We search 9 films with (110) faces for one with an electron affinity of 0.928 eV, within 0.100 eV, computing candidates one by one with r2SCAN+rVV10 in the unnamed code.

Known values of the band gap, taken from earlier calculations, are given for all candidates in the table.

| candidate | crystal structure | film | band gap (eV) |
|---|---|---|---|
| Cs2PtH2Br4(110) | – | 8 Å, H at the surface | 2.800 |
| CaF2(110) | fluorite | 15.1 Å | 6.488 |
| AlN(110) | zinc blende | 13.9 Å | 3.182 |
| YPtSb(110) | half-Heusler | 4.6 Å | 0.184 |
| Y2Si2O7(110) | C2/m | 16.1 Å | 4.804 |
| MgSiO3(110) | Cmcm | 10.3 Å | 4.118 |
| Cs3AlF6(110) | Fm-3m | 13.0 Å | 5.861 |
| ScInN2(110) | P4/mmm | 11.4 Å | 0.382 |
| Cs2PtI2Br4(110) | – | 8 Å, I at the surface | 1.037 |

Among films with (110) faces, a larger band gap has mostly gone with a smaller electron affinity in earlier results, and the search uses this as a guide.

For Cs2PtI2Br4(110), the first candidate, the result is 4.828 eV.

Above target, so we choose a larger band gap. CaF2(110) (6.488 eV) gives 0.589 eV.

The linear estimate from the last two results is a band gap of about 6.052 eV. Cs3AlF6(110), with 5.861 eV, is nearest among those left and gives 0.987 eV.

That matches the target of 0.928 eV, and the search among crystals stops here.